The task is to find which of 9 crystals of space group I4/mmm that contain palladium has an elastic constant C44 of 53.6 GPa, within 0.8 GPa. The elastic constant C44 is calculated for one candidate at a time with EAM in LAMMPS. The table below collects the volume per atom of all candidates, as obtained in earlier calculations.

```
candidate  volume per atom (Å³)
MgPd2Pt5                  15.20
Au5Pd3                    16.11
Fe2CoPd                   12.49
Fe2PdPt5                  13.88
CoNi2Pd                   12.10
Fe3Pd4Pt                  13.60
Fe12PdPt3                 12.10
TaPd8                     15.15
CoPd8                     14.38
```

Earlier results for crystals of space group I4/mmm that contain palladium show that those with a larger volume per atom mostly have a lower elastic constant C44. The search uses this to choose the next candidate.

The search starts with Fe2PdPt5, which gives 100.9 GPa. The result is too high, so the next candidate has a larger volume per atom: Au5Pd3, with 16.11 Å³. It gives 53.1 GPa. With this value inside the tolerance, the crystal is the one sought, and the workflow finishes after two runs.